# Identification of a crystal with a specified minimum direct gap among crystals of two elements

For 9 crystals of two elements, the task is to find one whose minimum direct gap equals 5.22 eV within 0.10 eV, by calculating the minimum direct gap of single candidates in GPAW with revPBE. The crystal structures used here had previously been relaxed with PBEsol.

Known values of the mean atomic mass for all candidates are given in the following table.

```
candidate	mean atomic mass (u)
CaTe (P6_3/mmc)	83.8
HfO2 (P2_1/c)	70.2
SiO2 (rutile)	20.0
Si3N4 (I-43d)	20.0
ZnSe (zinc blende)	72.2
SiO2 (C2)	20.0
TiO2 (P6_222)	26.6
FeSi (P2_13)	42.0
CaH2 (rutile)	14.0
```

The choice of candidates is guided by earlier results for crystals of two elements, in which a higher mean atomic mass mostly goes with a smaller minimum direct gap. Starting with CaTe, a value of 2.63 eV was obtained. To bring the value up, the next pick had a lower mean atomic mass. It was FeSi, whose mean atomic mass was 42.0 u, and the result was 0.18 eV. Contrary to expectation, FeSi gave a result further from the target, so the mean atomic mass cannot serve as the sole guide. Further candidates are considered. As the last result is too low, SiO2 (rutile), with a lower mean atomic mass (20.0 u), was calculated next and gave 5.19 eV. The value falls within the tolerance, so the search was stopped at this crystal.